The question is which of 14 films with (100) faces that contain nickel has a maximum atomic spin moment of 2.93 μB, within 0.10 μB. The maximum atomic spin moment is calculated with PBE in SIESTA, one candidate at a time. The crystal structures were relaxed beforehand with PBEsol, not with the method used for these values.

Previous calculations have already provided the density of states near the Fermi level of all candidates, as shown here:

```
candidate        crystal structure                    film  DOS within 0.2 eV of the Fermi level (states/eV per atom)
Mn2Ni3Pd(100)                    –  8 Å, Mn at the surface                                                        0.9
MnFeNi2(100)                 I-4m2                   5.2 Å                                                        1.1
Fe4Ni(100)                    C2/m                   5.7 Å                                                        1.0
Co2Ni3Pd(100)                    –  8 Å, Co at the surface                                                        1.3
Ni3Pd2(100)                      –  7 Å, Pd at the surface                                                        1.6
CoNiAg4Sn2(100)                  –  9 Å, Co at the surface                                                        0.8
Ni3AuPd(100)                     –  7 Å, Au at the surface                                                        1.6
Ni3PdPt(100)                     –  7 Å, Pt at the surface                                                        1.7
FeCo2Ni2(100)                 C2/m                  14.2 Å                                                        1.1
FeNi2Pd2Pt(100)                 C2                   6.5 Å                                                        1.1
Ni6Pt(100)                    C2/m                   5.0 Å                                                        1.7
CoNiCu(100)                   I4mm                   3.7 Å                                                        1.2
FeNi3(100)                    Pmmn                   4.0 Å                                                        1.2
Ni3PdPt2(100)                    –  8 Å, Pt at the surface                                                        1.5
```

Among films with (100) faces that contain nickel, a higher density of states near the Fermi level has mostly gone together with a smaller maximum atomic spin moment in earlier results, and we can use that to pick candidates.

Starting with Co2Ni3Pd(100), the result is 1.95 μB. Too low. A lower density of states near the Fermi level should help, so FeCo2Ni2(100) is next, with a density of states near the Fermi level of 1.1 states/eV per atom, and it gives 2.74 μB. We are below the target, so I chose Mn2Ni3Pd(100), which has a lower density of states near the Fermi level (0.9 states/eV per atom). The calculation gives 4.01 μB. We are above the target, so I chose Fe4Ni(100), which has a higher density of states near the Fermi level (1.0 states/eV per atom). The calculation gives 2.97 μB. So this crystal is the one, found after four runs.